Our task is to find the biaxial strain in the (0001) plane that brings the band gap of InAlSb2 (R3m) to 0.424 eV, within 0.005 eV. Each trial is a calculation with PBEsol, run in VASP. Only a fixed set of settings can be run: -0.75, 0, +0.75 and +1.5 %.

At 0 %, the starting point, the value comes out as 0.401 eV. Too low. Since one run gives no direction, the next run is at -0.75 %, and it yields 0.425 eV. That value is near enough to the target, so we stop after two runs. An interpolation between the runs puts the exact value of 0.424 eV at about -0.719 %.